## Biaxial strain in the (11-20) plane and the volume per atom of Ga2O3 (R-3c)

At which biaxial strain in the (11-20) plane does the volume per atom of Ga2O3 (R-3c) reach 10.096 Å³, within 0.009 Å³? Calculations with PET-OMat-S in UPET answer this. We can compute results at -1.5, -1, -0.5 and 0 %, and at no other setting.

We start at −1 %. The result is 9.975 Å³.
The current result is too low. Because stretching a crystal usually gives it more volume, the search turned to −0.5 %, which gave 10.037 Å³.
Drawing a straight line through the last two results gives about −0.02 %. The run at 0 %, the nearest setting, yields 10.098 Å³.
The result lies within the tolerance. No further runs are needed.